# Finding the biaxial strain in the (0001) plane that gives HfGaAu (P-6m2) a desired mean nearest-neighbour distance

To find out which biaxial strain in the (0001) plane gives HfGaAu (P-6m2) a mean nearest-neighbour distance of 2.814 Å, within 0.005 Å, we carry out a series of PBE calculations in Quantum ESPRESSO. Calculations are available only at the following settings: 0, +1.5, +3 and +4.5 %.

The search opens with a run at 0 %, which gives 2.716 Å. With the result too low, we can rely on a simple physical fact: stretching a crystal usually moves its atoms apart. The setting that this suggests next is +3 %, and it gives 2.786 Å. A linear estimate from the last two points puts the target near +4.2 %, so we run at +4.5 %, the closest setting, and obtain 2.812 Å. This is close enough to 2.814 Å to end the search, which took three runs in total.